## Choosing from crystals of space group Cm on the basis of minimum direct gap

Among 11 crystals of space group Cm, one is sought whose minimum direct gap lies within 0.10 eV of 2.16 eV. The minimum direct gap is obtained candidate by candidate from HSE06 calculations in VASP 6.6.1. Before these calculations, the structures were relaxed with PBEsol. The candidates and their known mean atomic masses are listed here.

```
candidate     mean atomic mass (u)
AlGa3O6                       33.2
CdHg2S3                      101.6
CdHg2Te3                     149.4
Au2HgSiTeSe3                 123.4
Al3Ga3As4P2                   54.3
HfTa2PbSe8                   114.9
NbVO5                         32.0
ScAlInN3                      38.1
CdPbSe2                      119.4
CdHg2Se3                     125.1
Si5Ge2                        40.8
```

The choice is guided by earlier results for crystals of space group Cm, in which a higher mean atomic mass is mostly accompanied by a smaller minimum direct gap. For Si5Ge2, the first candidate, the minimum direct gap comes out at 1.29 eV. The value lies below the target, so NbVO5, whose mean atomic mass of 32.0 u is lower, is calculated next, giving 3.49 eV. Drawing a straight line through the two latest results gives a mean atomic mass of roughly 37.3 u. ScAlInN3, with 38.1 u, is nearest among those remaining and returns 2.99 eV. The mean atomic mass of the wanted crystal should lie between 38.1 u and 40.8 u, on the evidence of the results so far and the rule behind the search. No untried candidate is to be found there, so the search stopped after three runs. The nearest result was 2.99 eV, for ScAlInN3.